## Search over pressure for the lattice parameter a of HfTiNb2O8 (Pm)

HfTiNb2O8 (Pm): the pressure that gives a lattice parameter a of 4.770 Å within 0.002 Å is sought. Each run uses PET-MAD-S 1.6 in UPET 0.3.1. The available settings are 0, 2, 4 and 8 GPa, and no others can be run.

The starting run, at 0 GPa, yields 4.785 Å. As pressure usually shortens the lattice parameters, a value that is too high calls for a step toward 4 GPa. That run gives 4.752 Å. The last two runs put the target at about 1.8 GPa on a straight line. The closest setting, 2 GPa, gives 4.769 Å. This result is close enough to 4.770 Å, and the search ends.